Which of 15 crystals of space group P3m1 that contain sulfur has a band gap of 1.710 eV, within 0.070 eV? To find out, we calculate the band gap for one candidate after another with PBEsol in FLEUR. The crystal structures used here had been relaxed beforehand with PBE.

Each candidate's mean atomic mass is known in advance, as shown in the following table.

```
candidate,mean atomic mass (u)
ZnCd2Te2S,96.2
Hg3TeS2,132.2
Hg2SeS,128.1
Mg3HgSeS3,56.1
ZnBeS2,34.6
Zn2BeSeS2,47.1
CdPbS2,95.9
Ca2Zn2SeS3,48.3
Zn3SeS2,56.5
Cd3HgSeS3,89.1
CuInS2,60.6
Zn2Cd2TeS3,72.4
ZnPb2Te2S,127.8
Cd4SeS3,78.1
Zn4SeS3,54.6
```

The choice is guided by a pattern seen in earlier results for crystals of space group P3m1 that contain sulfur: a higher mean atomic mass mostly comes with a smaller band gap.

Starting with Hg2SeS, the band gap is 0.000 eV. Below target. A candidate with a lower mean atomic mass is taken: CuInS2, mean atomic mass = 60.6 u, giving 0.000 eV. Below target. The next choice is ZnBeS2, with a lower mean atomic mass of 34.6 u. Its result is 2.970 eV. From a straight line through the previous two points, the target should correspond to a mean atomic mass near 45.6 u. Zn2BeSeS2, with 47.1 u, is the closest candidate left and comes out at 1.735 eV. This crystal therefore fulfils the search, which ends after four runs.